Strain along [0001] under uniaxial stress as a control parameter for the mean nearest-neighbour distance of MgZnO2 (R-3m)

The strain along [0001] under uniaxial stress at which the mean nearest-neighbour distance of MgZnO2 (R-3m) reaches 2.106 Å, within 0.001 Å, was determined from PBEsol calculations performed with VASP. Only the settings -3, -2, -1 and 0 % could be sampled in the calculations.

The search was started at 0 %, where 2.111 Å was found. The value obtained so far was too high. Since stretching a crystal usually moves its atoms apart, the search moved to -2 %, which gave 2.105 Å. With this value, the target is reproduced within the tolerance, and the search was terminated. Exactly 2.106 Å would be reached at approximately -1.67 %, as estimated by interpolation between the runs.